Tuning the elastic constant C11 of Rb2S (antifluorite) by pressure

At which pressure does the elastic constant C11 of Rb2S (antifluorite) come to 46 GPa, within 1 GPa? We answer this with calculations using PBEsol in Quantum ESPRESSO 7.5. Runs are possible only at 0, 2, 4, 6 and 8 GPa, and the search therefore stays within this set.

We begin with a run at 0 GPa. It gives 31 GPa.

The first run uses the outermost setting and returns a value that is too low, so every remaining candidate lies on one side of it. The next run uses 2 GPa and gives 39 GPa.

A linear estimate from the last two runs places the target near 3.8 GPa. We run at 4 GPa, the closest setting available, and obtain 47 GPa.

With this result inside the tolerance around the target of 46 GPa, the search concludes after three runs.